The aim was to find which of 9 crystals that contain cobalt had a Grüneisen parameter of 1.751, within 0.030. The Grüneisen parameter was calculated for one candidate at a time with r2SCAN in VASP.

Each candidate's formation energy, known from previous calculations, is shown in the table below.

```
candidate,structure,formation energy (eV/atom)
Co3NiSi4,R3,-0.487
Co3PtSi4,R3,-0.413
CoPdO2,R-3m,-1.098
Co3IrSi4,R3,-0.506
CoSi,P2_13,-0.505
CoSi,C2/m,-0.407
CoPtSi,half-Heusler,-0.508
Co3PdSi4,R3,-0.390
CoPtO2,R-3m,-1.095
```

The choice was guided by earlier results for crystals that contain cobalt, in which a higher formation energy mostly went with a larger Grüneisen parameter. The calculation for CoSi (C2/m), taken first, gave 1.804. Being too high, the result pointed to a lower formation energy. Co3PtSi4 (−0.413 eV/atom) was calculated next and gave 2.253. Against the rule of thumb, Co3PtSi4 took the result further from the target. The formation energy was clearly not the only factor, and the search continued. Being too high, the result pointed to a lower formation energy. CoPtO2 (−1.095 eV/atom) was calculated next and gave 1.438. Too low, so the search moved to a higher formation energy, choosing CoPtSi at −0.508 eV/atom. It gave 1.748. This one fell within the tolerance and was taken as the result of the search for 1.751.